A search among crystals of the CsCl type that contain ruthenium for a given heat capacity at 300 K

The search covers 8 crystals of the CsCl type that contain ruthenium. The goal is a heat capacity at 300 K of 22.5 J/(K·mol of atoms), within 0.1 J/(K·mol of atoms). Each candidate is calculated in turn with PET-OMAD-S in UPET.

The mean atomic mass of each candidate is listed below. These values are already known.

\begin{tabular}{lr}
\hline
candidate & mean atomic mass (u) \\
\hline
RuSi & 64.58 \\
AlRu & 64.03 \\
TiRu & 74.47 \\
HfRu & 139.78 \\
ScRu & 73.01 \\
LuRu & 138.02 \\
ZrRu & 96.15 \\
GaRu & 85.40 \\
\hline
\end{tabular}

Earlier results on crystals of the CsCl type that contain ruthenium give a trend. Where the mean atomic mass is higher, the heat capacity at 300 K is mostly higher. The choice of candidate follows it. The search starts with LuRu, whose heat capacity at 300 K is 24.6 J/(K·mol of atoms). This is above the target. A candidate with a lower mean atomic mass is needed, and AlRu (64.03 u) is chosen. It gives 22.5 J/(K·mol of atoms). This crystal meets the target of 22.5 J/(K·mol of atoms). The search stops here.